Calculations with PBE in VASP 6.6.1 are used to find the strain along [100] under uniaxial stress at which the uniaxial stress of GeO2 (rutile) comes to -2.3 GPa, to within 0.3 GPa. Calculations are available only at -1.6, -0.8, +0.8 and +1.6 %.

Initially, a run is made at +0.8 %. It returns 1.4 GPa.

So far the result is too high. It is known that more stretching needs more tensile stress. The search therefore moves to -1.6 %, and the result there is -2.8 GPa.

Since the runs at -1.6 % and +0.8 % bracket the target, a setting between them is taken next. At -0.8 % the value is -1.4 GPa.

The target of -2.3 GPa lies between the results for -1.6 % and -0.8 %, which are neighbouring settings, but neither result is within the tolerance. The closer of the two is -1.6 %, with -2.8 GPa. Linear interpolation between the two results reaches the target at about -1.31 %.